**Screening crystals with the cubic Laves structure for a desired elastic constant C12**

The aim is to identify which of 11 crystals with the cubic Laves structure has an elastic constant C12 of 161 GPa, to within 3 GPa. The elastic constant C12 is calculated with PBEsol in VASP 6.6.1, one candidate at a time. Values of the mean nearest-neighbour distance, obtained in earlier calculations, are available for all candidates and are given below.

```json
[
  {"candidate": "ZrV2", "mean nearest-neighbour distance (Å)": 2.713},
  {"candidate": "TaFe2", "mean nearest-neighbour distance (Å)": 2.506},
  {"candidate": "YNi2", "mean nearest-neighbour distance (Å)": 2.643},
  {"candidate": "BaPt2", "mean nearest-neighbour distance (Å)": 2.951},
  {"candidate": "CaPt2", "mean nearest-neighbour distance (Å)": 2.843},
  {"candidate": "ZrCo2", "mean nearest-neighbour distance (Å)": 2.542},
  {"candidate": "ZrCr2", "mean nearest-neighbour distance (Å)": 2.635},
  {"candidate": "NaNi2", "mean nearest-neighbour distance (Å)": 2.571},
  {"candidate": "MgAg2", "mean nearest-neighbour distance (Å)": 2.868},
  {"candidate": "Au2Pb", "mean nearest-neighbour distance (Å)": 2.973},
  {"candidate": "SrPt2", "mean nearest-neighbour distance (Å)": 2.900}
]
```

Earlier results for crystals with the cubic Laves structure show that those with a larger mean nearest-neighbour distance mostly have a lower elastic constant C12. This tendency guides the choice of candidates here.

The search begins with BaPt2, for which the calculation gives 97 GPa. This value is too low, so a crystal with a smaller mean nearest-neighbour distance is considered next: ZrCr2, whose mean nearest-neighbour distance is 2.635 Å. It gives 159 GPa. The result matches the target of 161 GPa within the tolerance, so this crystal is identified as the one sought.